Selecting a crystal with a prescribed bulk modulus from crystals that contain oxygen

The search covers 15 crystals that contain oxygen and seeks a bulk modulus of 67.34 GPa, within 7.00 GPa. The bulk modulus of each candidate is calculated separately with PBE in SIESTA 5.4.2. Earlier calculations provide the volume per atom for all candidates. These values are collected below.

| candidate | structure | volume per atom (Å³) |
|---|---|---|
| MgZnO2 | Cm | 12.4 |
| Na2MoSnO6 | R-3 | 12.3 |
| CaRuO3 | cubic perovskite | 12.1 |
| TiNbW2O8 | Pmmm | 11.4 |
| ZrCdO3 | R32 | 13.8 |
| CdCoO2 | P-4m2 | 13.9 |
| WMoCO | P3m1 | 12.3 |
| SnPbO3 | cubic perovskite | 14.4 |
| Ba2ZrPbO6 | Fm-3m | 15.9 |
| BaO2 | I4/mmm | 17.2 |
| KNa5Au2O2 | I4/mmm | 21.2 |
| Ir3RuO8 | R-3 | 9.9 |
| GaCuO2 | P6_3/mmc | 11.4 |
| KNbO3 | cubic perovskite | 13.1 |
| Na2LaLuO4 | I-4m2 | 15.0 |

Among crystals that contain oxygen, a larger volume per atom mostly goes with a smaller value of bulk modulus, according to earlier results. The search makes use of this. The first candidate is CdCoO2, with a bulk modulus of 114.38 GPa. The result lies above the target. The search therefore moves to Na2LaLuO4, whose volume per atom is larger at 15.0 Å³, and obtains 90.97 GPa. A straight line through the last two results places the target at a volume per atom of about 16.1 Å³. Of the remaining candidates, Ba2ZrPbO6 comes closest with 15.9 Å³, and it gives 128.71 GPa. The calculation for Ba2ZrPbO6 did not bring the result closer to the target, which shows that factors other than the volume per atom play a part. The search goes on. To bring the value down, the next candidate is BaO2, with a larger volume per atom of 17.2 Å³. Its result is 66.23 GPa. With this result the search for a crystal matching 67.34 GPa is complete.